At which pressure does the change in volume per atom of MgSe (rock salt) reach -6.111 %, within 0.300 %? Calculations with PW91 in VASP 6.6.1 answer this. The choice is limited to 1.5, 3, 4.5 and 6 GPa, since runs are possible only there.

At 3 GPa, the first run gives -4.347 %. The value is too high. With one run the direction is unknown, so a second is made at 4.5 GPa, giving -6.204 %. The result is within the tolerance, and no further run is needed. Between the runs, exactly -6.111 % corresponds to about 4.42 GPa.